Calculations with LDA in GPAW are made for one candidate at a time to find which of 12 crystals that contain rubidium has a band gap of 0.647 eV to within 0.100 eV. The geometries were taken from a previous relaxation with PBE. For guidance, the mean atomic mass of each candidate is known and tabulated here.

| candidate | structure | mean atomic mass (u) |
|---|---|---|
| Rb6Br4O | R-3c | 77.13 |
| Rb5AgSe3 | P-62m | 85.79 |
| RbLiTa2O6 | R3m | 55.03 |
| Rb5Sr2As3 | I4/mmm | 82.73 |
| Rb2As3 | Fmmm | 79.14 |
| RbI | rock salt | 106.18 |
| RbAg3O2 | P-3m1 | 73.51 |
| RbAlO2 | Fd-3m | 36.11 |
| RbLaMgMoO6 | F-43m | 44.06 |
| Rb2SnCl6 | Fm-3m | 55.82 |
| RbBe2BO3F2 | R32 | 22.26 |
| CsRbSb4S8 | P1 | 68.71 |

For crystals that contain rubidium, earlier results link a higher mean atomic mass to a mostly smaller band gap. The next candidate is chosen on that basis.

First candidate: RbLaMgMoO6. Calculated band gap: 1.887 eV. Since the result is above target, CsRbSb4S8 is chosen for its higher mean atomic mass of 68.71 u. It gives 1.249 eV. The last two results, joined by a straight line, point to a mean atomic mass of roughly 91.97 u. Next: Rb5AgSe3 (85.79 u), result 0.655 eV. This is the crystal that was looked for, and the search ends.